Which biaxial strain in the (001) plane gives the target minimum direct gap in ZrSnPb2O6 (Pm)

Aim: find the biaxial strain in the (001) plane at which ZrSnPb2O6 (Pm) has a minimum direct gap of 3.05 eV, within 0.01 eV. Method: r2SCAN, run in VASP. The available settings are -0.75, 0, +0.75 and +1.5 %, and no others.

Starting at 0 %, the value comes out at 3.14 eV.

The value is above the target. With only one run the direction is unclear, so -0.75 % is tried next, giving 3.23 eV.

A straight line through the two latest points meets the target at roughly +0.75 %. Next is +0.75 %, the nearest available, giving 3.05 eV.

This is close enough, and the search ends.